The target is a work function of 4.900 eV, with a tolerance of 0.080 eV. There are 11 films with (111) faces to choose from. We calculate them one at a time, with PBEsol in SIESTA.

We already know the mean nearest-neighbour distance for every candidate from earlier calculations. Here they are.

| candidate | crystal structure | film | mean nearest-neighbour distance (Å) |
|---|---|---|---|
| In2Au(111) | antifluorite | 11.3 Å | 2.854 |
| Ca3Cd15Bi2(111) | – | 13 Å, Bi at the surface | 3.085 |
| Ca3Y2Cd15(111) | – | 13 Å, Y at the surface | 3.123 |
| Ni2Pd3(111) | – | 11 Å, Ni at the surface | 2.567 |
| Sn(111) | fcc | 11.2 Å | 3.316 |
| CuAu3(111) | Cu3Au type | 9.2 Å | 2.761 |
| Cd(111) | – | 13 Å, Cd at the surface | 3.083 |
| Au2Pd3(111) | – | 11 Å, Au at the surface | 2.739 |
| NiRu2(111) | – | 13 Å, Ni at the surface | 2.555 |
| Pd(111) | – | 11 Å, Pd at the surface | 2.728 |
| CaCd3(111) | – | 13 Å, Ca at the surface | 3.127 |

For films with (111) faces, a larger mean nearest-neighbour distance mostly goes with a smaller work function. Earlier results show this. It helps us pick the next candidate.

The search starts at Ca3Cd15Bi2(111). There the work function is 3.733 eV. This result is too low. So we pick a crystal with a smaller mean nearest-neighbour distance. We choose Pd(111), whose mean nearest-neighbour distance is 2.728 Å. It gives 5.313 eV. A straight line through the last two results puts the target at a mean nearest-neighbour distance of about 2.821 Å. Of the remaining candidates, In2Au(111) comes nearest (2.854 Å), and it gives 3.946 eV. A linear estimate from the last two results places the target near a mean nearest-neighbour distance of 2.766 Å. The closest remaining candidate is CuAu3(111), at 2.761 Å, giving 5.115 eV. This search ends without finding the wanted crystal. The results so far narrow the mean nearest-neighbour distance down to a range. The search rule narrows it in the same way. That range runs from 2.761 Å to 2.854 Å. No untried candidate has a mean nearest-neighbour distance inside it. The closest we came was CuAu3(111), at 5.115 eV.